## Tuning the mean nearest-neighbour distance of Fe2TeO6 (P4_2/mnm) through the thickness of a film with (001) faces

In this example we search for a value of the thickness of a film with (001) faces. At that value, the mean nearest-neighbour distance of Fe2TeO6 (P4_2/mnm) should be 1.9098 Å, give or take 0.0010 Å. We use PBE in the unnamed plane-wave code for every run. Keep in mind that only a few settings are available. They are 4.5, 9, 13.4 and 17.9 Å.

First we try 4.5 Å. We obtain 1.8840 Å. A result that is too low at the outermost setting leaves only one direction open. The subsequent run therefore used 13.4 Å, for which the value was 1.9003 Å. We are getting closer. To reach the target, we go further, to 17.9 Å. This yields 1.9104 Å. That is what we wanted. The target of 1.9098 Å is reached within the tolerance, and the search ends after three runs.

The next table repeats each run from the steps above. The rows follow the order of the runs.

\begin{tabular}{lr}
\hline
thickness (Å) & mean nearest-neighbour distance (Å) \\
\hline
4.5 & 1.8840 \\
13.4 & 1.9003 \\
17.9 & 1.9104 \\
\hline
\end{tabular}